We want to find the biaxial strain in the (100) plane at which the volume per atom of Ni3Pt5 (Cmm2) reaches 14.42 Å³, within 0.02 Å³. To answer this, we run calculations with PBE in VASP. Our runs are limited to the settings -1, 0, +1 and +2 %.

The search starts at 0 %, where the result is 14.09 Å³. The current value is too low, and stretching a crystal usually gives it more volume. The next setting is therefore +1 %. It returns 14.25 Å³. We fit a straight line to the last two runs and find the target at roughly +2.1 %. Running at +2 %, the nearest available setting, gives 14.43 Å³. The search stops here, with three runs in total, because this value matches 14.42 Å³ closely enough.

To keep track of the steps, the table below sets out every run in the order in which it happens.

```
strain (%)  volume per atom (Å³)
0                          14.09
1                          14.25
2                          14.43
```